Matching a target band gap within crystals that contain tin

Search among 10 crystals that contain tin for a band gap of 2.0 eV within 0.1 eV, calculating one candidate at a time with PBEsol in Quantum ESPRESSO 7.5. Mean atomic mass, already known, for each candidate:

```
candidate          mean atomic mass (u)
SiSn3O8 (Immm)                    42.68
PbSnS2 (P4/mmm)                   97.51
Sn7C (P-43m)                     105.37
Li2CdGe2Sn (R3m)                  65.04
ZnSnAs2 (I-42d)                   83.48
PdPtSiSn (Pmc2_1)                112.07
Ca2SnO4 (I4/mmm)                  37.55
BaSnO3 (R-3)                      60.81
Hf2GeSnO8 (C2/m)                  56.36
CaMoSnO6 (P312)                   38.97
```

In earlier results for crystals that contain tin, the band gap is mostly smaller when the mean atomic mass is higher. This is used to pick candidates. ZnSnAs2 first: 0.0 eV. The result is too low, so CaMoSnO6 follows, its mean atomic mass lower at 38.97 u. Result 2.0 eV. This is the crystal sought, found after two runs.